Finding the pressure that gives ZrWN2 (P4/mmm) a wanted density

Using PET-OMat-S in UPET, we calculate the density of ZrWN2 (P4/mmm) at several values of the pressure until it reaches 11.338 g/cm³, within 0.009 g/cm³. Here the available settings are 0, 1.5, 3 and 4.5 GPa, and results exist for no others.

A first calculation at 0 GPa yields 11.281 g/cm³. We know that pressure raises the density. With the value so far too low, this tells us to continue with 1.5 GPa, and that run yields 11.342 g/cm³. This is within the tolerance, so the search ends here after two runs.